This section searches 11 crystals that contain sodium for a volume per atom of 13.56 Å³, with a tolerance of 0.40 Å³. Each candidate is calculated in turn with PBE using VASP. The candidates and their known mean atomic mass are listed in the table below.

```
candidate              mean atomic mass (u)
NaCrO2 (C2/m)                          26.7
NaEuGa6 (P4/mmm)                       74.2
NaCoF3 (Cmcm)                          27.8
Na2ZnO2 (P2_1/c)                       28.7
NaCu7O4 (C2/m)                         44.3
Na2TeO3 (Pma2)                         36.9
NaSr2LaTi4O12 (P-42m)                  36.0
Na5LiF6 (P-3m1)                        19.7
Na2Ti2Sb2O (I4/mmm)                    57.3
Na4Tl2SeC (R-3m)                       74.0
Na2CoNiO4 (P-3m1)                      28.5
```

Within crystals that contain sodium, earlier results link a higher mean atomic mass to a larger volume per atom in most cases. The candidates are chosen accordingly.

The calculation for Na2TeO3, taken first, yields 16.64 Å³. Too high a value calls for a lower mean atomic mass, so NaCoF3 (27.8 u) follows. It gives 11.79 Å³. From a linear estimate, the target corresponds to a mean atomic mass of about 31.1 u. The search continues with Na2ZnO2, whose mean atomic mass of 28.7 u is nearest, and obtains 13.64 Å³. This crystal matches the target 13.56 Å³, so the search stops here after three runs.